This search finds the strain along [001] under uniaxial stress for which the mean nearest-neighbour distance of In2Co (Fddd) equals 2.6690 Å within 0.0010 Å. Calculations: MACE-MPA-0, MACE. The available settings are -1.5, -0.75, 0, +0.75 and +1.5 %. No other settings can be run.

The first run, at −1.5 %, gives 2.6631 Å. So far the result is too low. We know that stretching a crystal usually moves its atoms apart. This points to 0 %, which gives 2.6755 Å.

From the last two runs, a straight line hits the target at roughly −0.79 %. At −0.75 %, the closest setting, the result is 2.6692 Å. That is close enough to 2.6690 Å. The search stops after three runs.